Among 8 crystals of space group P4/mmm that contain chlorine, the task is to find a crystal whose bulk modulus is 17.63 GPa to within 0.70 GPa. The bulk modulus is calculated with PBEsol, in VASP, candidate by candidate.

Below is the volume per atom of each candidate, taken from earlier calculations.

| candidate | volume per atom (Å³) |
|---|---|
| LaSc2S4Cl | 27.80 |
| BaNa2NCl | 23.90 |
| Na2BrCl | 23.96 |
| RbKCl2 | 32.94 |
| BaNa4S2Cl2 | 29.53 |
| Cs2ClF | 35.17 |
| BaSrCl4 | 29.78 |
| Rb4HCl3 | 33.63 |

For crystals of space group P4/mmm that contain chlorine, earlier data link a larger volume per atom to a lower bulk modulus in most cases, and this steers the selection. First comes BaNa2NCl. Its bulk modulus is 31.22 GPa. Above target. Next is LaSc2S4Cl, whose volume per atom is larger, at 27.80 Å³. It returns 59.54 GPa. Contrary to the rule of thumb, the result for LaSc2S4Cl moves away from the target, so the volume per atom is only a rough guide. The search continues. As the value is above the target, Cs2ClF is chosen next for its larger volume per atom of 35.17 Å³. It yields 17.43 GPa. That matches the target of 17.63 GPa within the tolerance, so this is the crystal looked for, found after three runs.